The aim was to find which of 12 crystals with the Heusler structure had a density of states near the Fermi level of 0.20 states/eV per atom, within 0.02 states/eV per atom. The density of states near the Fermi level was calculated for one candidate at a time with HISS in the unnamed code.

Before the search, the mean nearest-neighbour distance of each candidate was already known from earlier calculations:

```
candidate  mean nearest-neighbour distance (Å)
ZrAlNi2                                  2.627
LiCo2Ge                                  2.373
Al2RhIr                                  2.569
Al2PtIr                                  2.613
TaNbW2                                   2.783
TaAlNi2                                  2.560
TiTaW2                                   2.764
VAlNi2                                   2.477
Al2CoIr                                  2.512
MnAlCu2                                  2.612
HfAlNi2                                  2.614
Al2CuIr                                  2.582
```

In earlier results for crystals with the Heusler structure, those with a larger mean nearest-neighbour distance mostly also had a higher density of states near the Fermi level, and this trend guided the search. MnAlCu2 was taken as the first candidate. Its density of states near the Fermi level was 0.26 states/eV per atom. The value exceeded the target, so the search moved to a smaller mean nearest-neighbour distance, taking Al2CuIr (2.582 Å). It gave 0.28 states/eV per atom. The result for Al2CuIr moved away from the target, against the rule of thumb, so the mean nearest-neighbour distance was not all that mattered. The search continued. To bring the value down, a smaller mean nearest-neighbour distance was needed. Al2RhIr, with a mean nearest-neighbour distance of 2.569 Å, came next and gave 0.18 states/eV per atom. The target of 0.20 states/eV per atom was met by Al2RhIr, at 0.18 states/eV per atom, after three runs.